To find the biaxial strain in the (001) plane that brings the density of Si (diamond) to 2.39 g/cm³, within a tolerance of 0.01 g/cm³, a sequence of PBEsol calculations was run with VASP. It should be kept in mind that the available settings are limited to -3.6, -2.4, -1.2 and 0 %.

Starting at 0 %, one obtains 2.32 g/cm³. The result so far was too low, and since stretching a crystal usually lowers its density, the next run used -1.2 %, which gave 2.36 g/cm³.

Linear estimation from the two most recent results places the target near -2.1 %. The closest setting on offer is -2.4 %, where the result is 2.39 g/cm³. This lies within the tolerance, and the search ended there.